Using LDA in Quantum ESPRESSO 7.5, I search for the strain along [100] under uniaxial stress that gives SiGeO4 (Cmmm) a mean nearest-neighbour distance of 1.804 Å, with a tolerance of 0.001 Å. The workflow only runs at a fixed set of settings, so I can choose among -2, -1, 0, +1 and +2 % and no other values.

I start at 0 %, which gives 1.794 Å. The value so far is too low. Since stretching a crystal usually moves its atoms apart, I moved to +1 %, which gave 1.799 Å. A straight line through the last two runs reaches the target at about +2.0 %. The nearest available setting is +2 %, which gives 1.804 Å. With that, the target is met and no further runs are needed.

I collect all of the runs in the following table, in the order in which they were made.

| strain (%) | mean nearest-neighbour distance (Å) |
|---|---|
| 0 | 1.794 |
| 1 | 1.799 |
| 2 | 1.804 |